The task is to find the strain along [010] under uniaxial stress at which the band gap of Si3SnO8 (C2/m) reaches 5.261 eV, to within 0.020 eV. Calculations with HSE06@PBE in GPAW are used to answer it. Relaxed structures from PBE served as the starting point for these calculations. For this study, calculations are possible at -2, -1, 0, +1 and +2 % and at no other setting.

We began at +1 %, which gives 4.918 eV.

This is too low, and a single run does not show which way to go, so a second run was made at 0 %. It gives 5.035 eV.

A straight line through the last two runs reaches the target at about −1.9 %. The nearest available setting is −2 %, which gives 5.273 eV.

The value falls within tolerance, which concludes the search after three runs.